# A target shear modulus among crystals of three elements

The search asks which of 10 crystals of three elements has a shear modulus of 23.3 GPa, within 2.0 GPa. The shear modulus is calculated with PET-MAD-S 1.6+D3(BJ) in UPET, one candidate at a time.

Values of the volume per atom for all candidates, taken from earlier calculations, appear in the following table.

```
candidate  structure  volume per atom (Å³)
AlIn4Sb5         R3m                33.288
Ga3As2P         P3m1                21.591
AlGaTe2         P3m1                30.630
Al2PN           P3m1                14.717
AlGa4As5         I-4                22.469
Zr4SeS7         P3m1                23.055
MoTeSe         P-6m2                22.897
Al4N3F3           C2                 9.587
KYS2            R-3m                25.418
ZnCd2Te3      Cmc2_1                32.157
```

Earlier results for crystals of three elements show that those with a larger volume per atom mostly have a lower shear modulus, and this guided the choice of candidates.

The search begins with ZnCd2Te3, and the calculation gives 15.2 GPa. That result is too low, so the next candidate is a crystal with a smaller volume per atom: AlGaTe2, whose volume per atom is 30.630 Å³. It gives 16.2 GPa. The last two results, joined by a straight line, point to a volume per atom of about 19.788 Å³. Since Ga3As2P comes nearest among those left, with 21.591 Å³, it is calculated next and gives 43.9 GPa. That result is too high, so the next candidate is a crystal with a larger volume per atom: Zr4SeS7, whose volume per atom is 23.055 Å³. It gives 25.3 GPa. This crystal is the one that was looked for, and the search stopped here.